# Screening crystals that contain selenium for a specified band gap

Among 10 crystals that contain selenium, one is sought whose band gap lies within 0.1 eV of 2.7 eV. Each candidate is calculated in turn with DD-PBE0 in VASP. The crystal structures had been relaxed beforehand with r2SCAN.

Below is the known mean atomic mass of every candidate.

\begin{tabular}{lr}
\hline
candidate & mean atomic mass (u) \\
\hline
Al2TeSe4 (I4/m) & 71.1 \\
Ga2TeSe2 (I4\_1md) & 85.0 \\
Ga2TeSeS (Cc) & 75.6 \\
SeO2 (P2\_12\_12\_1) & 37.0 \\
BeSe (zinc blende) & 44.0 \\
LaAlSe3 (R-3c) & 80.6 \\
MgSe (zinc blende) & 51.6 \\
Al4SeC2S (I-4) & 30.4 \\
Ga4Te2SeS3 (Cm) & 70.9 \\
MgBeSe2 (P-4m2) & 47.8 \\
\hline
\end{tabular}

Earlier results for crystals that contain selenium show that those with a higher mean atomic mass mostly have a smaller band gap. This guides the choice of candidates.

Candidate 1: Ga4Te2SeS3. Result: 2.9 eV.

This is too high, so a crystal with a higher mean atomic mass is taken next: Ga2TeSeS, with 75.6 u. It gives 2.8 eV.

That identifies the crystal in question, and the search stops here.